Search over strain along [001] under uniaxial stress for a target volume per atom of TaMo3Se3S5 (Pm)

To find out which strain along [001] under uniaxial stress brought the volume per atom of TaMo3Se3S5 (Pm) to 18.34 Å³ (within 0.02 Å³), I did a series of calculations in tblite with GFN1-xTB. The set of settings open to calculation was -1.5, -0.75, 0, +0.75 and +1.5 %, and nothing else.

My first run was at -1.5 %. It gave 17.85 Å³. With the result too low, I used the fact that stretching a crystal usually gives it more volume to pick the side of the next step. -0.75 % gave 17.96 Å³.

Drawing a straight line through the last two results put the target at roughly +1.84 %, so I ran the closest available setting, +1.5 %. It gave 18.33 Å³. With 18.33 Å³ at +1.5 %, the target of 18.34 Å³ was met, after three runs.